## Search for a target electron affinity among films with (11-20) faces

The aim is to find which of 12 films with (11-20) faces has an electron affinity of 3.40 eV, within 0.08 eV. The electron affinity is calculated with WC in GPAW 26.7.0, one candidate at a time. The crystal structures were relaxed beforehand with a different method, PBEsol.

The table below lists the band gap of each candidate, taken from earlier calculations.

```
candidate        crystal structure    film  band gap (eV)
Ge3TeSeS(11-20)               P3m1   4.0 Å          0.977
InTlS2(11-20)                 R-3m   3.8 Å          1.620
BaCaS2(11-20)                 R-3m   4.2 Å          2.863
GaInBiSb(11-20)                R3m   9.1 Å          0.432
In2AsN(11-20)                  R3m   7.7 Å          0.359
MgCdSeS(11-20)                P3m1  16.7 Å          1.958
KBrO3(11-20)                   R3m   8.9 Å          4.133
Al2SbP(11-20)                  R3m   8.2 Å          0.878
SiC2(11-20)                  P-3m1   4.4 Å          0.171
AlGaInP3(11-20)               P3m1   5.9 Å          0.527
MgZnTe2(11-20)                P3m1   8.8 Å          2.280
In3SbPN(11-20)                P3m1   4.0 Å          1.489
```

Earlier results for films with (11-20) faces show that those with a larger band gap mostly have a smaller electron affinity. This guides the choice of candidates.

Starting with GaInBiSb(11-20), the search obtains an electron affinity of 3.94 eV. The result lies above the target, so the search turns to Ge3TeSeS(11-20), whose band gap of 0.977 eV is larger. Its calculated value is 3.79 eV. A straight line fitted to the previous two results reaches the target at a band gap of about 2.394 eV. Of those not yet calculated, MgZnTe2(11-20) (2.280 eV) comes nearest and yields 3.36 eV. Since this result is within the tolerance of the target value, the search among the candidates is complete.